At which strain along [001] under uniaxial stress does InPtSn (half-Heusler) attain a mean nearest-neighbour distance of 2.780 Å (tolerance 0.001 Å)? This is addressed with PBEsol calculations performed in VASP 6.6.1. Calculations are available only at the following settings: 0, +1.2, +2.4 and +3.6 %.

The first run, at +3.6 %, gives 2.784 Å.

It is known that stretching a crystal usually moves its atoms apart. As the value so far is too high, the search moves to +2.4 %, which gives 2.780 Å.

The target of 2.780 Å is thus reached within tolerance after two runs.